Which of 12 films with (110) faces that contain vanadium has a surface energy of 2.7 J/m², within 0.1 J/m²? The surface energy is calculated for one candidate at a time with r2SCAN in the unnamed code.

The mean nearest-neighbour distance of each candidate, known from earlier calculations, is listed below.

```
candidate       crystal structure    film  mean nearest-neighbour distance (Å)
TiVC2(110)                 P4/mmm  12.6 Å                                2.062
TiVSi2Ge2(110)               F222   4.1 Å                                2.405
VCoSi(110)           half-Heusler   3.8 Å                                2.167
V2In(110)                  I4/mmm   6.7 Å                                2.495
NbVO4(110)                 I4_1md   7.0 Å                                1.898
V2Cd2O7(110)                 C2/m  11.1 Å                                1.798
V(110)                        bcc   6.3 Å                                2.507
V3GeN(110)                   Cmcm  11.5 Å                                2.047
VO2(110)                 P4_2/mnm   6.4 Å                                1.804
Li2VO2F(110)                 C2/m   7.9 Å                                1.910
TiVGe4(110)                  F222   4.2 Å                                2.566
VRh8(110)                  I4/mmm  11.3 Å                                2.602
```

For films with (110) faces that contain vanadium, earlier results indicate that the surface energy mostly rises with the mean nearest-neighbour distance: a larger mean nearest-neighbour distance usually means a higher surface energy. This informs the selection.

Calculation begins with TiVC2(110), whose surface energy is 1.4 J/m². To raise the result, V(110), with a larger mean nearest-neighbour distance of 2.507 Å, is calculated next: 2.7 J/m². It is thus the crystal sought, found after two runs.